The question here is which of 11 crystals of three elements reaches a maximum zone-centre phonon frequency without LO shift of 234 cm⁻¹, give or take 10 cm⁻¹. We calculated the maximum zone-centre phonon frequency without LO shift one candidate at a time, using PET-OMAD-S in UPET.

For each candidate, the bulk modulus is known from previous calculations:

```
candidate     structure  bulk modulus (GPa)
Co3IrSi4             R3                 233
Ge3SnS4              Cm                  33
TaNb2N3             R32                 302
MgHgS2              R3m                  57
CdAgSb     half-Heusler                  68
TiV2Si6            C222                 161
In4As3P             R3m                  55
TiTaN2            P-3m1                 285
Pt2SiGe            Pmma                 178
YSc3Sb4            R-3m                  67
Ga6InSb7            R3m                  46
```

Earlier results for crystals of three elements show that those with a higher bulk modulus mostly have a higher maximum zone-centre phonon frequency without LO shift. We used this to guide which candidate to try.

First we calculated Pt2SiGe: 340 cm⁻¹. The result is too high. YSc3Sb4, with a bulk modulus of 67 GPa, is a candidate with a lower bulk modulus, and it gives 231 cm⁻¹. This crystal fits the target of 234 cm⁻¹, and the search ends after two runs.